### Finding the strain along the line at right angles to a shortest lattice vector under uniaxial stress that sets the band gap of WMoSeS3 (single layer)

The band gap of WMoSeS3 (single layer) should come to 1.80 eV, give or take 0.01 eV. We vary the strain along the line at right angles to a shortest lattice vector under uniaxial stress and compute the band gap with r2SCAN in GPAW. We can only run the calculations at -1.6, -0.8, 0, +0.8 and +1.6 %.

A first calculation at 0 % returns 1.74 eV. Below target. With only one run the direction is unclear, so we test -1.6 %, which gives 1.83 eV. A straight line through the last two points gives about -1.07 %. The nearest available setting is -0.8 %. It yields 1.80 eV. This is within the tolerance, so the search ends.